Finding a crystal with a wanted transverse speed of sound among crystals of space group I4mm

This search goes through 16 crystals of space group I4mm looking for a transverse speed of sound of 2.55 km/s within 0.10 km/s. The transverse speed of sound of each candidate comes from a separate PBEsol calculation in the unnamed code. Each candidate's mean nearest-neighbour distance is known from previous calculations and is listed below.

| candidate | mean nearest-neighbour distance (Å) |
|---|---|
| Cs4Ca4SbAs2P | 3.187 |
| Ta4Cr3RuN4 | 2.067 |
| LaBiTeO2 | 2.563 |
| Ti2NbC2N | 2.115 |
| Nb2V2Si4As3P | 2.528 |
| AlNiPt | 2.474 |
| LaGa3Rh | 2.598 |
| BaGa3Cu | 2.683 |
| BaAl3Cu | 2.709 |
| VWGe | 2.638 |
| HfTaNbN3 | 2.173 |
| HfTi2N2O | 2.092 |
| ZrTaCu | 2.766 |
| Ta4SeS3N4 | 2.278 |
| CaZn3Ga | 2.621 |
| Ti2MoCN2 | 2.085 |

In earlier results for crystals of space group I4mm, the transverse speed of sound was mostly lower where the mean nearest-neighbour distance was larger. We use that to pick the next candidate. First up is Ta4Cr3RuN4. The calculation gives a transverse speed of sound of 3.72 km/s. We need to come down, so we try Ta4SeS3N4, whose mean nearest-neighbour distance of 2.278 Å is larger. The calculation gives 2.61 km/s. Since the value is within the tolerance, this is the crystal the search was meant to find.